Adjusting the pressure to set the mean nearest-neighbour distance of Cu3AgO2 (R-3m)

This search aims to find the pressure at which Cu3AgO2 (R-3m) attains a mean nearest-neighbour distance of 1.8639 Å, to within 0.0020 Å, using MACE-MPA-0+D3(BJ) calculations in MACE. Only the settings 0, 4, 8 and 16 GPa were available for the calculations, and any answer must be drawn from them.

The first run, at 0 GPa, gives 1.8890 Å.

The value so far was too high. Because pressure usually brings the atoms closer together, the next run used 8 GPa, which gave 1.8650 Å. That is close enough to the target of 1.8639 Å, and the search is complete after two runs.